## Finding the share of B replaced by Al that gives BP (zinc blende) a chosen volume per atom

The aim here is to find the share of B replaced by Al that gives BP (zinc blende) a volume per atom of 16.86 Å³, within 0.40 Å³. All runs use PET-OMAD-S, in UPET. Values can be obtained at 0, 33.3, 66.7 and 100 %, but not in between.

At 0 %, the first run gives 11.53 Å³.

Too low a result at the end of the range leaves only one direction open. The first run gave such a result. The next run therefore uses 66.7 %. It yields 17.14 Å³.

This is within the tolerance. The search ends here.

Interpolation between the runs puts the exact value of 16.86 Å³ at about 63.4 %.